### A crystal with the wanted Debye temperature among crystals that contain sodium

To find a Debye temperature of 165.74 K within 8.00 K among 16 crystals that contain sodium, we calculated the candidates one at a time with PBE in GPAW 26.7.0. We already have the mean atomic mass for all candidates, as shown here:

```
candidate      structure  mean atomic mass (u)
NaAgTe            P4/nmm                 86.15
K2Na2PBr            P4mm                 39.18
Na2BrF            P4/mmm                 36.22
NaLiS       half-Heusler                 20.66
Na3SI              Pm-3m                 45.59
NaCuAs          P6_3/mmc                 53.82
Na4Ag2SbAs          Amm2                 63.05
KNaGeF6            F-43m                 27.63
NaGe2          CdI2 type                 56.08
NaBi              P4/mmm                115.98
Na2YTe2F            Cmmm                 68.18
Na2ClF            P4/mmm                 25.11
KNa2PS4            I-42m                 30.54
Na2TaNbO6         P4/mmm                 41.58
Na4VSbAs4           I222                 56.44
Na4Br3F            Pm-3m                 43.83
```

Since earlier results for crystals that contain sodium show a higher mean atomic mass mostly going with a lower Debye temperature, the search follows that pattern when choosing candidates.

Starting with Na2TaNbO6, we get 630.02 K. Since that is too high, we pick NaBi, whose mean atomic mass is higher at 115.98 u. Its result is 162.56 K. So this is the crystal we were looking for.